**Selecting one of the crystals that contain germanium by its effective hole mass**

Among 10 crystals that contain germanium, I searched for one whose effective hole mass equals 0.482 mₑ to within 0.060 mₑ, using PBEsol calculations in VASP, one candidate at a time.

Earlier calculations provide the band gap for each candidate, as listed in the following table.

```
candidate       structure  band gap (eV)
TiSi4GeN8              Pm          2.045
Si2GeC              I-42d          0.387
Si11Ge               Pmm2          0.430
Ti2SiGeO8            C2/m          1.127
CsGeI2F                Pm          0.899
GeSnO4               P6_3          2.453
GeSnO3               Amm2          1.231
Zn2SiGeAs4            I-4          0.606
ZrHf5Ni3Pt3Ge6       Pmm2          0.350
Si2GeN4               R3m          2.525
```

In earlier results for crystals that contain germanium, the ones whose band gap is larger mostly have an effective hole mass that is larger. This trend, which I apply only within crystals that contain germanium, guided the choice. The first candidate is TiSi4GeN8, whose effective hole mass comes out as 1.058 mₑ. Because this is too high, I picked GeSnO3 next, with a smaller band gap (1.231 eV). The calculation yields 1.536 mₑ. This does not follow the rule of thumb: GeSnO3 lies further from the target. The band gap alone therefore does not decide the result, and I continued. To bring the result down, I turned to ZrHf5Ni3Pt3Ge6, which has a smaller band gap of 0.350 eV. Its result is 0.476 mₑ. With this result, the crystal meets the target value 0.482 mₑ, and no further candidates were needed.